**Which pressure brings Ga2O3 (corundum) to the wanted shortest interatomic distance**

The question was at which pressure the shortest interatomic distance of Ga2O3 (corundum) reaches 1.928 Å, within 0.001 Å. I answered it with r2SCAN calculations in the unnamed code. The setup allows runs at -2, -1, 0, 3, 7, 15, 50 and 100 GPa, but not at any other setting.

The first run, at 0 GPa, gave 1.925 Å.

With the current value too low, and given that pressure usually brings the atoms closer together, the sensible next step was −1 GPa. It produced 1.928 Å.

Since that falls inside the tolerance, no further runs were needed. In total it took two runs.